Which of 13 crystals of space group P2/m has a shear modulus of 37.64 GPa, within 6.00 GPa? Candidates are calculated one after another with PET-OMat-S in UPET.

Each candidate's formation energy, taken from earlier calculations, is shown in the following table.

```
candidate   formation energy (eV/atom)
Co2CuAg3                         0.355
TaNb4Ru5                        −0.240
HfTi2MoC4                       −0.695
NbCrMo2N4                       −0.583
HfNb5                            0.034
Zr2TiCrN4                       −1.398
CaGa2C2                          0.485
Mn3Ni2Pd                        −0.075
Al8Cd2NiPt                      −0.238
PdPtTe2S2                       −0.320
Sr3Mg3N4                        −0.588
Sc2AlInN4                       −1.121
TiNi2RuSi8                      −0.277
```

In earlier results for crystals of space group P2/m, crystals whose formation energy is higher mostly had a lower shear modulus. The search follows this rule within the family. A first calculation, for HfNb5, yields 19.95 GPa. With the result too low, Mn3Ni2Pd is chosen for its lower formation energy of −0.075 eV/atom. It returns 33.74 GPa. With this result, the crystal sought has been found, and the search stops after two runs.